Calculations with LDA in GPAW were made, one candidate at a time, to find which of 11 crystals that contain iron had an effective electron mass of 1.41 mₑ within 0.02 mₑ. Each candidate's minimum direct gap, known from previous calculations, is shown in the table below.

| candidate | minimum direct gap (eV) |
|---|---|
| Sr2FeH6 (Fm-3m) | 1.20 |
| BaMgFeH6 (F-43m) | 1.35 |
| Mg2FeH6 (Fm-3m) | 1.79 |
| BaCdFeH6 (F-43m) | 1.47 |
| BaSrFeH6 (F-43m) | 1.15 |
| FeS2 (Pnnm) | 1.27 |
| FeAsS (P2_1/c) | 0.96 |
| BaCaFeH6 (F-43m) | 1.20 |
| TaFeSb (half-Heusler) | 1.60 |
| Ca2FeH6 (Fm-3m) | 1.33 |
| FeP2 (Pnnm) | 0.67 |

For crystals that contain iron, a larger minimum direct gap had mostly gone with a smaller effective electron mass in earlier results, and this was used to decide which candidate to try.

The search began with Sr2FeH6, which gave 1.06 mₑ. The result was too low. Next came FeAsS, with a smaller minimum direct gap of 0.96 eV, which gave 2.72 mₑ. A straight line through the last two results put the target at a minimum direct gap of about 1.15 eV. Of the candidates left, BaSrFeH6 came nearest, at 1.15 eV, and gave 1.40 mₑ. Its result matched 1.41 mₑ within the tolerance, which made it the crystal looked for.